Out of 12 oxygen vacancies in crystals that contain oxygen, I want one whose defect formation energy comes to 6.1 eV within 0.1 eV. The calculations use PBE in Quantum ESPRESSO 7.5, and I do them for one candidate at a time. Earlier calculations give the maximum shift of a host atom for each candidate, as follows.

```
candidate  crystal structure                                               defect  max. shift of a host atom (Å)
LaAlO3                  Imma            O vacancy (site 1 of 2), cell of 39 atoms                           0.05
Ba3ZrSnO7               I4mm           O vacancy (next to 1 Sn), cell of 23 atoms                           0.12
ScAl3O6                   Cm           O vacancy (next to 3 Al), cell of 29 atoms                           0.18
Mg3ZnO4                 R-3m  O vacancy (next to 3 Mg and 3 Zn), cell of 31 atoms                           0.13
Hf3TiO8                 C222            O vacancy (site 1 of 3), cell of 35 atoms                           0.11
CaCuO2                P4/mmm                          O vacancy, cell of 31 atoms                           0.15
HfIrRu2O8               Pmmm           O vacancy (next to 3 Ru), cell of 23 atoms                           0.21
In2CdO4               spinel                          O vacancy, cell of 27 atoms                           0.35
ScNbO4                Pmc2_1            O vacancy (site 2 of 4), cell of 23 atoms                           0.15
SiGe3O8                   C2            O vacancy (site 1 of 4), cell of 23 atoms                           0.40
Si3GeO8                 P2/m            O vacancy (site 4 of 4), cell of 47 atoms                           0.10
Mg2ZnCdO4             P4/mmm  O vacancy (next to 4 Mg and 2 Zn), cell of 31 atoms                           0.30
```

Earlier results for oxygen vacancies in crystals that contain oxygen show that those with a larger maximum shift of a host atom mostly have a lower defect formation energy. This relation guides the choice among the candidates. The first candidate is the O vacancy in Mg3ZnO4, with a defect formation energy of 5.0 eV. Below the target, so next comes the O vacancy in Si3GeO8, whose maximum shift of a host atom is smaller at 0.10 Å. It gives 6.3 eV. A straight line through the last two results puts the target at a maximum shift of a host atom of about 0.10 Å. Of the remaining candidates, the O vacancy in Hf3TiO8 comes nearest (0.11 Å), and it gives 6.0 eV. This is the crystal I was looking for, so the search ends here.